Our task is to find the biaxial strain in the (0001) plane that brings the density of Sc2Ge2Te5 (P-3m1) to 5.486 g/cm³, within 0.020 g/cm³. Each trial is a calculation with rev-vdW-DF2, run in VASP. The available settings are limited to -2.4, -1.2, 0, +1.2 and +2.4 %. Other settings cannot be computed.

Our first run is at 0 %. It yields 5.646 g/cm³. Here the result is too high. Since stretching a crystal usually lowers its density, we can tell where to look rather than guess. The next run uses +1.2 %, and it yields 5.560 g/cm³. From the last two points, a straight line predicts the target at roughly +2.2 %. At +2.4 %, the nearest available setting, we get 5.479 g/cm³. This is within the tolerance of the target, so the search ends after three runs.

The runs described so far are gathered below. Each row is one run, listed in the order in which it was made.

```
strain (%)  density (g/cm³)
0                     5.646
1.2                   5.560
2.4                   5.479
```